## Selecting from point defects in crystals that contain antimony by change in volume per atom

Which of 12 point defects in crystals that contain antimony has a change in volume per atom of -1.023 %, within 0.200 %? The change in volume per atom is calculated for one candidate at a time with PBE+D3(BJ) in VASP 6.6.1. Listed below is the distance to the site's neighbours for each candidate, as found in earlier calculations.

| candidate | crystal structure | defect | mean distance to neighbours (Å) |
|---|---|---|---|
| BiSbS3 | Cm | Pb-doped, cell of 30 atoms | 2.7609 |
| Sb4Te5Se | P2/m | P-doped, cell of 40 atoms | 2.8790 |
| Bi2Sb2Te3Se3 | R3m | Pb-doped, cell of 30 atoms | 3.0372 |
| VSbS4 | P-6m2 | Mo-doped, cell of 24 atoms | 2.4300 |
| Sb2Se3 | Pnma | I-doped, cell of 40 atoms | 3.0541 |
| SbSI | Pnma | 25% Te | 2.9697 |
| BiSbTe2 | P3m1 | Pb-doped, cell of 36 atoms | 3.0266 |
| AlSbSe3 | P3m1 | 14.3% Ti | 2.6042 |
| NbSbS4 | P-6m2 | I-doped, cell of 24 atoms | 3.1949 |
| Sb4Te3S3 | Cm | Bi-doped, cell of 30 atoms | 3.0054 |
| Sb2S3 | R-3m | As-doped, +1.5% biaxial strain in the (0001) plane, cell of 35 atoms | 2.8573 |
| AlB2SbP2 | P3m1 | Ge-doped, cell of 24 atoms | 2.0976 |

In earlier results for point defects in crystals that contain antimony, those with a larger distance to the site's neighbours were mostly the ones with a larger change in volume per atom. This is used to pick the next candidate. The search begins with I-doped Sb2Se3, which gives 2.005 %. This is too high, so a crystal with a smaller distance to the site's neighbours comes next: AlSbSe3 with 14.3% Ti, whose distance to the site's neighbours is 2.6042 Å. It gives -1.619 %. The last two results, joined by a straight line, point to a distance to the site's neighbours of about 2.6782 Å. Taking Pb-doped BiSbS3 (2.7609 Å), the closest remaining, gives -1.161 %. That is close enough to -1.023 %, so the search stops after three runs.